For SiO2 (rutile), the strain along [100] under uniaxial stress giving a maximum zone-centre phonon frequency without LO shift of 926 cm⁻¹ (within 1 cm⁻¹) is determined by a series of PET-MAD-S 1.6 runs in UPET. Calculations are available for -0.75, 0, +0.75 and +1.5 % only.

A first run at 0 % gives 932 cm⁻¹.

As the result is too high and its dependence on the setting is not yet known, +0.75 % is tried as a second point. It yields 926 cm⁻¹. This result lies within the tolerance, so no further runs are made.